# Band gap across a set of crystals of space group Pnnm

This section looks for a band gap of 5.349 eV, to within 0.080 eV, among 12 crystals of space group Pnnm. The band gap of each candidate is computed separately with r2SCAN in VASP 6.6.1. Before these calculations, all structures had been relaxed with PBE. The following table lists the mean atomic mass of each candidate, which is already available.

| candidate | mean atomic mass (u) |
|---|---|
| CuAs2 | 71.13 |
| MoP2O8 | 25.99 |
| InS | 73.44 |
| FeS2 | 39.99 |
| RuAs2 | 83.64 |
| PtGe2 | 113.45 |
| FeAs2 | 68.56 |
| Ge2Sn | 87.99 |
| CoNiSn2 | 88.76 |
| CoSb2 | 100.82 |
| CaLi4B2O6 | 14.27 |
| FeP2 | 39.26 |

Earlier results for crystals of space group Pnnm show that those with a higher mean atomic mass mostly have a smaller band gap. This trend guides the choice of candidates.

1. The search begins with Ge2Sn. Its band gap is 0.000 eV.
2. The value is too low, so we turn to CaLi4B2O6, whose mean atomic mass is lower at 14.27 u. Its result is 5.389 eV.

This crystal satisfies the tolerance and is the one looked for, and the search concludes after two runs.